To settle which biaxial strain in the (0001) plane yields a strain normal to the plane of 1.52 % for MgZnSn2O6 (R3), within 0.10 %, a series of PBE+D3 calculations was run in CP2K. Because runs can only be performed at -2, -1, +1 and +2 %, the question comes down to choosing among these settings.

A first calculation at +2 % yields -1.43 %. It is known that a crystal that is stretched in a plane usually gets thinner across it. Since the value found so far is too low, the search shifts accordingly to -1 %, where the result is 0.75 %.

A linear estimate from the last two runs points to roughly -2.1 %, so the next run uses the nearest available setting, -2 %, and yields 1.54 %. The result sits close enough to the target to count as a hit, and the search finishes after three runs.